Which biaxial strain in the (100) plane gives Sr2TaInO6 (C2/m) a mean nearest-neighbour distance of 2.117 Å? The tolerance is 0.001 Å. Runs with PET-OMat-S+D3(BJ) in UPET 0.3.1 settle this. Only the settings 0, +1, +2 and +3 % are available for runs.

Starting at 0 % gives a value of 2.112 Å.

It is known that stretching a crystal usually moves its atoms apart. The value reached so far is too low. The next run therefore uses +2 %. Its result is 2.121 Å.

The last two runs define a straight line. It meets the target at about +1.1 %. At +1 %, the nearest setting, the value is 2.117 Å.

The tolerance is met. The search is complete after three runs.